Which of these 12 crystals that contain zirconium reaches a density of 8.4 g/cm³ within 0.1 g/cm³? Running them in turn with r2SCAN in VASP. Mean atomic mass for all candidates, known beforehand:

```
candidate            mean atomic mass (u)
ZrTaSi2 (Pmmm)                         82
Sr2ZrHfO6 (P4/mmm)                     54
Zr3TaAl2C2 (P3m1)                      67
Zr2Nb4C3 (P-3m1)                       66
Zr10SiSb6As (P-31m)                    97
ZrTiPb2O6 (Imm2)                       65
ZrGaNi2 (Heusler)                      70
MgZrN2 (P3m1)                          36
ZrWC2 (Pmm2)                           75
Ca2ZrTaO6 (P4/mmm)                     45
Zr2TiO6 (P-3m1)                        36
Zr5CN4 (C2/m)                          52
```

We pick using a trend seen before in crystals that contain zirconium. Those with a higher mean atomic mass mostly have a higher density. The trend is not assumed beyond crystals that contain zirconium.

ZrTiPb2O6 first. Result: 8.0 g/cm³. This is below the target, so a crystal with a higher mean atomic mass is next: ZrGaNi2, with 70 u. It gives 8.3 g/cm³. This crystal is the one we wanted. Search done after two runs.